## Si5Ge3Sn3C5 (R3m): setting the density through the choice of biaxial strain in the (0001) plane

Which biaxial strain in the (0001) plane brings the density of Si5Ge3Sn3C5 (R3m) to 4.51 g/cm³, within 0.02 g/cm³? Calculations with PET-OMat-S in UPET 0.3.1 can answer this. The available settings are limited to 0, +1.5, +3 and +4.5 %, so the answer has to be taken from among these.

At +3 %, the calculation gives 4.62 g/cm³.
At this point the result is too high. It is known that stretching a crystal usually lowers its density, so the search moves to +4.5 %. This gives 4.51 g/cm³.
This lies within the tolerance, so the search ends here.